The task is to find, among 9 crystals that contain gallium, a crystal with a maximum zone-centre phonon frequency without LO shift of 677 cm⁻¹, within 20 cm⁻¹. Candidates are calculated one after another with MACE-MPA-0 in MACE. The following table gives the bulk modulus of the candidates, as obtained in earlier calculations.

```
candidate           bulk modulus (GPa)
GaCuSO (P3m1)                     81.2
YAl2GaN4 (Cm)                    149.4
AlGaIn2Se6 (P-6m2)                57.6
GaCd2Ni3 (P4/mmm)                113.9
Ga5SbAs2P2 (R3m)                  63.7
Sc2GaInO6 (P-6m2)                162.3
Al3Ga3As4N2 (P3m1)                75.5
GaAgHg2Te4 (I-42m)                34.9
MgAlGa3CdS8 (R3m)                 79.2
```

Among crystals that contain gallium, a higher bulk modulus has mostly been found together with a higher maximum zone-centre phonon frequency without LO shift in earlier results. The search makes use of this.

Starting with GaAgHg2Te4, the maximum zone-centre phonon frequency without LO shift is found to be 165 cm⁻¹. Since the value lies below the target, Sc2GaInO6 follows, with its higher bulk modulus of 162.3 GPa. It yields 673 cm⁻¹. With this value the target of 677 cm⁻¹ is met within the tolerance, and this crystal is taken as the one sought.